Which of 11 crystals that contain platinum has a maximum atomic spin moment of 0.65 μB, within 0.09 μB? You calculate the maximum atomic spin moment for one candidate at a time with PBEsol in FLEUR MaX-R8.1. The structures come from an earlier relaxation with LDA, not with the method used here.

We start from known values. The next table gives the density of states near the Fermi level of each candidate from earlier work.

```
candidate   structure  DOS within 0.2 eV of the Fermi level (states/eV per atom)
Ni6Pt            C2/m                                                      1.573
CoNi4PdPt2       Pmmm                                                      1.345
FePt        CsCl type                                                      1.362
CoNi4Pt2Ru       Pmmm                                                      1.466
Fe3Co4Pt       I4/mmm                                                      0.677
Fe2NiPdPt2         Cm                                                      0.895
Fe3Ni4Pt       I4/mmm                                                      0.739
FeNiPt2        P4/mmm                                                      0.846
FeCoNi4Pt2       Pmmm                                                      1.211
NiPt             R-3m                                                      1.436
Fe3Pd4Pt       I4/mmm                                                      0.717
```

For crystals that contain platinum, previous calculations show that density of states near the Fermi level and maximum atomic spin moment mostly move in opposite directions. A higher density of states near the Fermi level thus points to a smaller maximum atomic spin moment, and we choose accordingly.

You start with Fe3Ni4Pt, which gives 2.85 μB. Too high, so you choose Ni6Pt, whose density of states near the Fermi level is higher at 1.573 states/eV per atom. The calculation gives 0.69 μB. The value is close enough to 0.65 μB, so this crystal is the answer.